## Matching a target density among crystals of space group C2/m

Among 15 crystals of space group C2/m, a crystal with a density of 5.1 g/cm³, within 0.2 g/cm³, was sought. Candidates were calculated one after another with CHGNet 0.3.0 in the chgnet package. The table below gave the known mean atomic mass of each candidate.

```
candidate,mean atomic mass (u)
Si2C,22.7
CoCuAu2,129.1
SiSn3O8,42.7
Zr3SiO8,35.8
TiSiGe,49.5
Na2IrO3,47.7
V2CuO6,29.0
Sc4AlInN6,33.8
Li2TiCoO4,23.1
Ni2Cu5,62.2
Ti3SiO8,25.0
Er2Si2O7,45.7
ZnSiO3,28.3
Zn13Fe,64.7
CaFeClO2,32.7
```

For crystals of space group C2/m, earlier results showed that the density was mostly higher where the mean atomic mass was higher. The search made use of this.

Er2Si2O7 was calculated first and gave 5.8 g/cm³. Since the value was above the target, the search moved to a lower mean atomic mass with Zr3SiO8, at 35.8 u, which gave 5.0 g/cm³. The result matched the target of 5.1 g/cm³ within the tolerance, so this crystal was the one sought.